The question addressed here is which of 8 sheets that contain selenium has an interlayer binding energy of 0.3105 J/m², within 0.0090 J/m². The interlayer binding energy is calculated for one candidate at a time with PBE+D3(BJ) in VASP.

For each candidate the layer spacing is known from prior calculations, as set out below.

| candidate | form | layer spacing (Å) |
|---|---|---|
| NbTeSe | turned 180°, Se over Te | 7.0657 |
| TiTeSe | turned 180°, Se over Te | 6.9041 |
| BiSbTe2Se | parallel, Te over Te | 10.9310 |
| GaSbTeSe2 | parallel, Se over Te | 10.1861 |
| ScSbTe2Se | turned 180°, Se over a deeper Te | 9.9621 |
| Pt2TeSe | parallel, Se over Pt | 6.8751 |
| MoSeS | parallel, S over Mo | 6.1655 |
| Ga2TeSe | turned 180°, Te over a hollow | 8.0512 |

Prior results for sheets that contain selenium suggest that the interlayer binding energy is mostly lower where the layer spacing is larger, and the search makes use of this relation.

1. For Pt2TeSe, the first candidate, the interlayer binding energy is found to be 0.6948 J/m².
2. Because this value is above the target, the next calculation concerns GaSbTeSe2, whose layer spacing is larger, at 10.1861 Å. It returns 0.3028 J/m².

This crystal thus satisfies the condition of the search, which ends here.